The volume per atom of GaN (wurtzite) is to reach 11.735 Å³, within 0.030 Å³, by choice of the biaxial strain in the (0001) plane. Runs use PET-OMAD-S in UPET. Runs are possible only at the following settings: 0, +1, +2 and +3 %.

The first run, at 0 %, gives 11.381 Å³. The value so far is too low. Since stretching a crystal usually gives it more volume, the next run uses +1 %, which gives 11.556 Å³. By a straight line through the last two runs, the target lies near +2.0 %. At +2 %, the nearest available setting, the result is 11.731 Å³. That is close enough to the target, so the search stops here.